### Finding the strain along [0001] under uniaxial stress that gives Al5As2P3 (R3m) the wanted mean nearest-neighbour distance

The task is to find out at which strain along [0001] under uniaxial stress the mean nearest-neighbour distance of Al5As2P3 (R3m) equals 2.397 Å, within 0.001 Å, using calculations with MACE-MPA-0 in MACE. We can only run the calculations at the following settings: -1, 0, +1 and +2 %. Values in between are not available.

At +2 %, the first calculation gives 2.417 Å. Our result is too high, so we need to move the setting. We know that stretching a crystal usually moves its atoms apart. That points us to +1 %, which gives 2.410 Å. If we draw a straight line through the last two results, it hits the target at about -0.9 %. We run the nearest available setting, -1 %, and get 2.397 Å. That is close enough to the target of 2.397 Å, so the search stops here after three runs.